# NiPd (R-3m): maximum atomic spin moment as a function of share of Ni replaced by Al

The question addressed was at what share of Ni replaced by Al the maximum atomic spin moment of NiPd (R-3m) would be 0.761 μB, with a tolerance of 0.004 μB. It was answered by a series of LDA calculations in VASP 6.6.1. Only the settings 0, 6.25, 12.5 and 25 % were accessible to the calculations.

At 12.5 %, the initial calculation yielded 0.685 μB. The value was below the target. To establish the direction of change, a second run was made at 0 %, and it gave 0.759 μB. This met the target of 0.761 μB within the tolerance, and no further runs were made.